Target: a volume per atom of 22.375 Å³ for MgAgSb (half-Heusler), within 0.010 Å³. The share of Ag replaced by Au is varied in PBEsol runs with VASP 6.6.1. We can run at 0, 25, 50, 75 and 100 % only.

Starting at 75 % gives 22.426 Å³. This is above the target. With a single run the direction is unclear, so 50 % is tried next: 22.476 Å³. Since the last step led away from the target, 100 % on the other side is tried next and gives 22.372 Å³. The result is within tolerance, which ends the search after three runs.